The question here is at which strain along [0001] under uniaxial stress the uniaxial stress of AlIn2N3 (P-3m1) reaches 9.03 GPa, within 0.90 GPa. We'll answer it with PBEsol calculations in VASP 6.6.1. We can only run it at -2.4, -1.2, +1.2 and +2.4 %, so those are the settings to pick from.

Starting at −2.4 %, we get −9.27 GPa. We know that more stretching needs more tensile stress. With the current value too low, the sensible next step is −1.2 %, and that gives −4.64 GPa. The linear estimate from the last two runs puts the target at about +2.3 %. At +2.4 %, the nearest option, we get 9.14 GPa. That lands inside the tolerance around the target of 9.03 GPa, so we stop.